## Finding the right share of Te replaced by S for a chosen density in ZnHg2Te3 (Imm2)

For ZnHg2Te3 (Imm2), the aim is a density of 7.122 g/cm³, within 0.030 g/cm³. The question is what share of Te replaced by S gets there, and PET-MAD-S 1.6 calculations in UPET answer it. Here the choice is restricted: a run can be set up at 0, 33.3, 66.7 and 100 %, but nowhere else.

A first calculation is made at 66.7 %. It returns 6.841 g/cm³.

Since the result falls short and one run cannot tell the direction, another run at 33.3 % is made. The result is 7.037 g/cm³.

Heading the right way but not yet there, the next calculation goes on to 0 %. It returns 7.133 g/cm³.

That is within the tolerance, so the search ends after three runs.

For exactly 7.122 g/cm³, interpolation between the runs gives a setting of about 3.8 %.